To find the biaxial strain in its plane at which the band gap of Sn2Pb2I7Br (single layer) is 1.892 eV, within 0.009 eV, I ran a series of calculations with LDA in Quantum ESPRESSO. For the structures, I took the ones previously relaxed with PBE. Runs are possible only at 0, +1, +2 and +4 %, so that is the set of settings to choose from.

I started at +4 % and got 1.804 eV. With the first run at the very end of the range and its value too low, there was just one direction left to go. +2 % came next and gave 1.891 eV. Since this lies within the tolerance, the search was complete after two runs.